## Finding the biaxial strain in the (0001) plane at which Zn2SeS (P6_3mc) reaches a target maximum zone-centre phonon frequency without LO shift

The aim is the biaxial strain in the (0001) plane at which Zn2SeS (P6_3mc) has a maximum zone-centre phonon frequency without LO shift of 440.84 cm⁻¹, to within 0.80 cm⁻¹. Calculations use Stillinger-Weber in LAMMPS 22 Jul 2025. Runs are restricted to 0, +1, +2 and +3 %, and the search is confined to these settings.

First, +2 %: the run gives 435.35 cm⁻¹.

That lies below the target. To find the direction, a second run is made at 0 %, and it gives 445.62 cm⁻¹.

By a straight line through the last two runs, the target lies at about +0.9 %. Taking the nearest setting, +1 %, the result is 440.72 cm⁻¹.

Since the result is within the tolerance, the search ends.

For reference, the runs described so far are listed below in the order of their execution.

| strain (%) | max. phonon at Γ, no LO shift (cm⁻¹) |
|---|---|
| 2 | 435.35 |
| 0 | 445.62 |
| 1 | 440.72 |